We searched 13 crystals that contain zirconium for a formation energy of -1.944 eV/atom within 0.100 eV/atom, running PET-MAD-S 1.6 in UPET on one candidate at a time.

Each candidate's mean nearest-neighbour distance, taken from earlier calculations, is given in the table.

\begin{tabular}{lr}
\hline
candidate & mean nearest-neighbour distance (Å) \\
\hline
ZrGa3 (I4/mmm) & 2.8025 \\
ZrPtSi (half-Heusler) & 2.6446 \\
Zr2NbC3 (Immm) & 2.2908 \\
ZrIn2F6 (C2/m) & 2.1309 \\
Zr2HfMoF12 (R-3m) & 2.0288 \\
Zr2HfTi2N5 (Immm) & 2.1992 \\
ScZrN2 (R-3m) & 2.2707 \\
Zr3NbSi2Ge2 (Pm) & 2.6063 \\
Zr8Si7Ge (C2/m) & 2.6985 \\
Zr3Hf3CN5 (P2/m) & 2.2654 \\
ZrSi3Ge4 (Pm) & 2.4452 \\
ZrS2 (P2\_1/c) & 2.5367 \\
ZrTi3Si4 (Cc) & 2.4880 \\
\hline
\end{tabular}

We relied on a trend seen earlier for crystals that contain zirconium, where those with a larger mean nearest-neighbour distance mostly also had a higher formation energy.

The search began with ZrSi3Ge4, at 0.053 eV/atom. To bring the value down, we picked Zr2HfMoF12, with a smaller mean nearest-neighbour distance of 2.0288 Å, and obtained -3.290 eV/atom. A straight line through the last two results put the target at a mean nearest-neighbour distance of about 2.1965 Å. Of those left, Zr2HfTi2N5 came nearest, at 2.1992 Å, and gave -1.930 eV/atom. With this result the crystal was identified, and the search was complete.